This section identifies which of 11 crystals that contain oxygen reaches a volume per atom of 23.2 Å³ to within 0.7 Å³. Each candidate is calculated in turn with PBE in VASP.

Below, each candidate is listed with its known mean atomic mass.

```
candidate	structure	mean atomic mass (u)
La3O2	I4/mmm	90
NiO	Cmcm	37
BiO3	P4_132	64
NbNO3	R-3c	31
Be2CdO3	C2/m	30
CaO	I4_1md	28
Lu4ZrO	I4/mmm	135
TeO	Cmcm	72
In3O2	Pm-3m	75
Ga2SnO3	P-3m1	51
SnO3	Pm-3n	42
```

The choice of candidates follows a trend from earlier results for crystals that contain oxygen: a higher mean atomic mass mostly comes with a larger volume per atom.

The calculation begins with Ga2SnO3 and yields 14.7 Å³.

To raise the result, we select La3O2, with a higher mean atomic mass of 90 u. Its value is 39.6 Å³.

From the last two results, a linear estimate suggests a mean atomic mass of about 64 u. Among the remaining crystals, BiO3 (64 u) is closest, and its value is 18.8 Å³.

Drawing a straight line through the last two points gives a mean atomic mass of about 70 u for the target. TeO, with 72 u, is the nearest of those left and gives 18.8 Å³.

This is below the target, so a crystal with a higher mean atomic mass is next: In3O2, with 75 u. It gives 22.0 Å³.

The results indicate that the wanted crystal should have a mean atomic mass between 75 u and 90 u, in line with the rule used to select candidates. None of the candidates not yet computed lies in this range. The closest value obtained was 22.0 Å³, for In3O2, with 23.2 Å³ as the target. The search comprised five runs in total.